# Dependence of the volume per atom of GeSnSeS3 (Ima2) on the biaxial strain in the (001) plane

The aim is to find the biaxial strain in the (001) plane at which the volume per atom of GeSnSeS3 (Ima2) reaches 21.26 Å³, within 0.08 Å³. Calculations with PET-OMAD-S in UPET are used to answer this. Calculations are available only at the settings -1.5, 0, +1.5 and +3 %.

Starting at 0 %, the calculation produces 21.76 Å³. At this stage the value was too high. It is known that stretching a crystal usually gives it more volume. The search therefore turned to -1.5 %, and the result was 21.27 Å³. That result is within the tolerance, and the search is complete after two runs.